Finding a target formation energy within crystals of space group Amm2

The question is which of 10 crystals of space group Amm2 reaches a formation energy of -0.272 eV/atom, within 0.060 eV/atom. I compute the candidates one by one with MACE-MPA-0 in MACE.

I list below the mean nearest-neighbour distance of each candidate, as known from earlier calculations.

```
candidate      mean nearest-neighbour distance (Å)
K4BiAsO5                                      2.25
Cu4Hg2GeSnSe8                                 2.48
Fe3CoNiPd                                     2.54
Ni3Cu3Sn2                                     2.57
Mg2Cd2SeS3                                    2.52
RbLaZr2O6                                     2.21
Fe3Pt2Re3                                     2.64
InBi3Se2O4                                    2.47
ScTaPt2                                       2.68
FeNiB                                         2.13
```

My choice was guided by earlier results for crystals of space group Amm2. In these, a larger mean nearest-neighbour distance mostly comes with a higher formation energy.

The first candidate is K4BiAsO5, with a formation energy of -1.494 eV/atom.

Since the value is below the target, I choose Cu4Hg2GeSnSe8, whose mean nearest-neighbour distance is larger at 2.48 Å. Its result is -0.269 eV/atom.

It matches the target of -0.272 eV/atom, so the search ends with this crystal.